At which biaxial strain in the (001) plane does the maximum zone-centre phonon frequency without LO shift of CsCl (CsCl type) reach 97.0 cm⁻¹, within 0.7 cm⁻¹? Calculations with PBEsol in Quantum ESPRESSO answer this. Calculations are available only at the following settings: -1.5, -0.75, 0, +0.75 and +1.5 %.

Our starting point is 0 %, which gives 93.3 cm⁻¹. Too low, then. One result alone does not show the direction, so the next run is at +1.5 %. The result is 86.2 cm⁻¹.

A straight line through the last two runs reaches the target at about -0.78 %. The nearest available setting is -0.75 %, which gives 96.8 cm⁻¹. With this, the target of 97.0 cm⁻¹ is met within the tolerance, and the search is complete.